### Finding the biaxial strain in the (001) plane that gives Cs2AgSbBr6 (Fm-3m) the minimum direct gap we want

Which biaxial strain in the (001) plane gives Cs2AgSbBr6 (Fm-3m) a minimum direct gap of 2.541 eV, to within 0.008 eV? We find out by calculating with GLLB-SC in GPAW 26.7.0. We take the crystal structures as relaxed beforehand with r2SCAN, and compute everything here on top of them. Here the calculations cover -3, -2, -1 and 0 % and no other settings.

We start at 0 % and get 2.645 eV. Starting at an end of the range, we get a value that is too high. That leaves one direction to search in. -1 % comes next and gives 2.594 eV.

Fitting a straight line to the last two results, we land at roughly -2.0 %. The closest setting is -2 %, and there we get 2.546 eV. We now hit 2.541 eV within the tolerance, which finishes the search after three runs.